One of 11 crystals of space group Imm2 is wanted whose transverse speed of sound is 3.081 km/s within 0.030 km/s. The transverse speed of sound comes from LDA runs in CP2K, one crystal per run. Already available for every candidate is its mean atomic mass:

```
candidate   mean atomic mass (u)
Zn3Hg2SeS4                  80.5
In3As2P                     87.5
Ga3Sb2P                     80.6
Al3Sb2P                     59.2
In3AsP2                     80.2
Si2Ge3Pb                    80.2
AlGa4Sb5                    91.5
Al3As2P                     43.6
Al3Sb2As                    66.6
Ga3As2P                     65.0
Al2InSb3                    89.0
```

Earlier results for crystals of space group Imm2 show that those with a higher mean atomic mass mostly have a lower transverse speed of sound. This guides the choice of candidates.

1. AlGa4Sb5 comes first and gives 2.504 km/s.
2. Below the target. Next is Al3Sb2As, whose mean atomic mass is lower at 66.6 u, with a result of 2.890 km/s.
3. The linear estimate is a mean atomic mass of about 54.3 u. Of the remaining candidates, Al3Sb2P comes closest with 59.2 u, and it gives 3.079 km/s.

That is the crystal sought. Search complete after three runs.